Identifying a crystal with the target maximum zone-centre phonon frequency without LO shift among crystals of four elements

The aim is to find, among 12 crystals of four elements, a crystal whose maximum zone-centre phonon frequency without LO shift is within 40 cm⁻¹ of 450 cm⁻¹. Each candidate is calculated in turn with rVV10 in the unnamed plane-wave code.

Previously calculated mean nearest-neighbour distances of the candidates are given in the table below.

```
candidate  structure  mean nearest-neighbour distance (Å)
TaPb2BiO6       Pmm2                                 2.11
Ga2B2AsN3       Pmm2                                 1.73
GeBiSbS4         R3m                                 2.74
AlB2AsN2          Cm                                 1.62
H4C4NO          C2/c                                 1.13
Sn4NClF4          Cm                                 2.20
PdIClO8           R3                                 1.71
Ca2NbBiO6       Pmm2                                 2.07
RbKAl2Br8       Cmmm                                 2.73
NbReMo2S8      P-6m2                                 2.45
NbMo2SnS8      P-6m2                                 2.50
InB2PN2           Cm                                 1.65
```

For crystals of four elements, earlier results indicate that the maximum zone-centre phonon frequency without LO shift is mostly lower where the mean nearest-neighbour distance is larger. This guides the choice. First, H4C4NO is calculated, giving 3126 cm⁻¹. Being too high, the result calls for a larger mean nearest-neighbour distance. GeBiSbS4, with 2.74 Å, gives 270 cm⁻¹. Linearly, the last two results point to a mean nearest-neighbour distance of about 2.64 Å. Among the remaining candidates, RbKAl2Br8 (2.73 Å) is closest. It gives 300 cm⁻¹. Being too low, the result calls for a smaller mean nearest-neighbour distance. NbMo2SnS8, with 2.50 Å, gives 412 cm⁻¹. It is thus the crystal sought, identified after four runs.